ZrO2 (Pca2_1): finding the share of Zr replaced by Nb that gives the wanted maximum gap near the Fermi level

The maximum gap near the Fermi level of ZrO2 (Pca2_1) should come to 2.970 eV (tolerance 0.040 eV). The share of Zr replaced by Nb is varied, and each setting is calculated with PBEsol in the unnamed plane-wave code. The available settings are 0, 6.25, 12.5 and 25 %, and no others can be run.

Starting at 0 %, the calculation gives 3.859 eV. Too high on the first run, which already used an extreme setting. The remaining choices all lie on one side. Trying 12.5 %: 3.155 eV. Continuing past the last setting, 25 % is tried and yields 2.966 eV. This meets the target of 2.970 eV. Search ends. An interpolated estimate for exactly 2.970 eV is about 24.74 %.